We search 10 crystals of space group P31m that contain nitrogen for a formation energy of −0.40 eV/atom, within 0.04 eV/atom, with one PBEsol calculation in the unnamed code per candidate. Previously calculated volumes per atom of the candidates are given in the table below.

| candidate | volume per atom (Å³) |
|---|---|
| Ga6AsN5 | 12.8 |
| AlIn5N6 | 14.5 |
| B6P5N | 10.5 |
| Ga6PN5 | 12.6 |
| Sc3Al3GaB5N12 | 9.4 |
| Sc3Al3Ga5BN12 | 11.3 |
| In6PN5 | 16.8 |
| Al6AsN5 | 11.9 |
| In6As5N | 25.5 |
| Al2GaIn3N6 | 13.1 |

For crystals of space group P31m that contain nitrogen, earlier results indicate that the formation energy is mostly higher where the volume per atom is larger. This guides the choice.

The search begins with Al6AsN5, with a formation energy of −1.15 eV/atom. Being too low, the result calls for a larger volume per atom. In6PN5, with 16.8 Å³, gives 0.02 eV/atom. The straight line through the last two results reaches the target near a volume per atom of 15.0 Å³. The nearest candidate left is AlIn5N6 (14.5 Å³), with −0.23 eV/atom. A linear estimate from the last two results places the target at a volume per atom of about 12.9 Å³. The closest remaining candidate is Ga6AsN5, at 12.8 Å³, which gives −0.40 eV/atom. The search therefore ends here, with this crystal as the one sought.